## Screening crystals of space group P4/mbm by density

Among 14 crystals of space group P4/mbm, the aim was to find one whose density is 4.069 g/cm³, give or take 0.200 g/cm³. Each candidate was calculated in turn with PBE, using VASP. The mean atomic mass of every candidate is already known and is listed below.

```
candidate  mean atomic mass (u)
Mg2SiN2                   20.94
Si3B2                     21.18
Sb2Se3                    96.09
P                         30.97
YNbN3                     44.77
B2Bi                      76.87
TaI3                     140.41
Si2Sb                     59.31
Ge                        72.63
Ge2Sb2Se                  93.55
La2O                      97.94
Ca2SiN2                   27.25
CaSc2N2                   31.60
PtMo2Te2                 128.44
```

Among crystals of space group P4/mbm, a higher mean atomic mass usually goes with a higher density, at least in earlier results. That steered which candidates I picked.

I started with Si3B2, which came out at 3.063 g/cm³.

Too low, so I moved to a crystal with a higher mean atomic mass, namely CaSc2N2 (31.60 u), which gave 3.853 g/cm³.

The value falls short, which calls for a higher mean atomic mass. YNbN3, with 44.77 u, gave 5.952 g/cm³.

No luck, I'm sorry to say. The search is done, and whilst the results and the guiding rule suggest a mean atomic mass somewhere from 31.60 u to 44.77 u, there isn't an untried candidate within those bounds. Of everything tested, CaSc2N2 came nearest, at 3.853 g/cm³.